**Finding the strain along [100] under uniaxial stress that gives Mg3ZnO4 (Cmmm) a chosen band gap**

Using PBE in FLEUR, we vary the strain along [100] under uniaxial stress for Mg3ZnO4 (Cmmm) until its band gap comes to 3.16 eV, within 0.01 eV. The set of possible settings is limited to 0, +0.5, +1 and +1.5 %.

Starting at 0 %, we get 3.19 eV. Starting from an extreme setting gave a value that is too high. That leaves settings on one side only, and the next run, with +1 %, gives 3.14 eV. A straight line through the last two runs reaches the target at about +0.60 %. The nearest available setting is +0.5 %, which gives 3.17 eV. This is within the tolerance, so the search ends here.